Choice of the share of Sc replaced by Pb for a prescribed lattice parameter c of Y2Sc2AlN5 (Cm)

At which share of Sc replaced by Pb does Y2Sc2AlN5 (Cm) attain a lattice parameter c of 8.1455 Å (tolerance 0.0100 Å)? This is addressed with MACE-MPA-0 calculations performed in MACE. Calculations are available only at the following settings: 0, 10, 16.67 and 25 %.

The first run, at 16.67 %, gives 8.1240 Å. Too low. To determine the trend, a second run is made at 0 %, yielding 8.0531 Å. A straight line through the last two runs reaches the target at about 21.7 %. The nearest available setting, 25 %, gives 8.1737 Å. The search ends without a match. Adjacent settings 16.67 % and 25 % bracket the target of 8.1455 Å, yet both results fall outside the tolerance. The nearest result is 8.1240 Å, from 16.67 %, and a straight line between the two reaches the target near 20.3 %.